Screening crystals of space group P-43m for band gap

Which of 10 crystals of space group P-43m has a band gap of 1.144 eV, within 0.050 eV? Candidates are calculated one after another with HSE06 in VASP 6.6.1. The crystal structures had been relaxed with LDA before these calculations. For every candidate the mean atomic mass is already available:

<table>
<tr><th>candidate</th><th>mean atomic mass (u)</th></tr>
<tr><td>GaIn3As4</td><td>89.23</td></tr>
<tr><td>GaIn3Sb4</td><td>112.65</td></tr>
<tr><td>ScAl3N4</td><td>22.74</td></tr>
<tr><td>In4PN3</td><td>66.53</td></tr>
<tr><td>Ga4SbAs3</td><td>78.18</td></tr>
<tr><td>Ca4SiI4</td><td>77.33</td></tr>
<tr><td>ZnCd3Se4</td><td>89.81</td></tr>
<tr><td>GaIn3P4</td><td>67.26</td></tr>
<tr><td>Al4AsP3</td><td>34.47</td></tr>
<tr><td>Ca4SiBr4</td><td>56.45</td></tr>
</table>

Within crystals of space group P-43m, earlier results link a higher mean atomic mass to a smaller band gap in most cases, which guides the choice of candidates.

A first calculation, for GaIn3P4, yields 1.878 eV.

Since the result exceeds the target, Ga4SbAs3 follows, its mean atomic mass being higher at 78.18 u. The result is 0.952 eV.

On a straight line through the previous two results, the target falls at a mean atomic mass of about 75.92 u. Next is Ca4SiI4 (77.33 u), giving 1.131 eV.

This crystal matches the target of 1.144 eV and is the one that was looked for. The search ends after three runs.